The question addressed here is what biaxial strain in the (001) plane gives InCuTe2 (I-42d) a volume per atom of 30.00 Å³, allowing a deviation of 0.05 Å³. It is answered by calculations with PBEsol in VASP. The available settings are limited to -2, -1, 0, +1 and +2 %.

The value obtained at 0 %, the starting point, is 29.60 Å³. The result up to this point is too low. Given that stretching a crystal usually gives it more volume, the setting +1 % is taken next, and it gives 29.82 Å³. A straight line through the last two runs reaches the target at about +1.8 %. The nearest available setting, +2 %, gives 30.03 Å³. The tolerance is satisfied with this run, which concludes the search after three runs.